**Search over biaxial strain in the (11-20) plane for the target density of LaGa2 (P6/mmm)**

This entry tracks a search for the biaxial strain in the (11-20) plane that brings the density of LaGa2 (P6/mmm) to 6.88 g/cm³, within 0.02 g/cm³, using PET-MAD-S 1.6 calculations in UPET. Calculations are available only at the following settings: -3.6, -2.4, -1.2 and 0 %.

The first run, at 0 %, gives 6.52 g/cm³. The value so far is too low. Since stretching a crystal usually lowers its density, the next setting to try is -2.4 %, which gives 6.75 g/cm³. A straight line through the last two runs reaches the target at about -3.8 %. The nearest available setting is -3.6 %, which gives 6.88 g/cm³. This is within the tolerance of the target, so the search stops here after three runs.